Using PET-OMAD-S in UPET, we will search for the biaxial strain in the (001) plane at which the density of GaAlSb2 (P-4m2) comes to 4.952 g/cm³, allowing a deviation of 0.008 g/cm³. Before you choose, check which settings are available. The calculations exist only for -3, -2, -1 and 0 %.

At 0 %, the first run comes out at 4.899 g/cm³. So far the value is too low. Since stretching a crystal usually lowers its density, the next setting should lie on the side this points to, so we try −1 %. It gives 4.950 g/cm³. We are now within the tolerance, which ends the search after two runs.